To find out at which biaxial strain in the (10-10) plane the strain normal to the plane of CdCO3 (R-3c) equals 0.7 % to within 0.2 %, a series of r2SCAN calculations was run in VASP. Only the settings -1.5, -0.75, +0.75 and +1.5 % were available for the runs.

I started with a run at -1.5 %, which gives 1.5 %. It is known that a crystal that is stretched in a plane usually gets thinner across it. As the current value was too high, this pointed towards +0.75 %, and that run returned -0.8 %. A straight line through the last two runs reaches the target at about -0.72 %, so the next run was made at the nearest available setting, -0.75 %, which gives 0.8 %. This is close enough to the target of 0.7 %, so the search ended after three runs.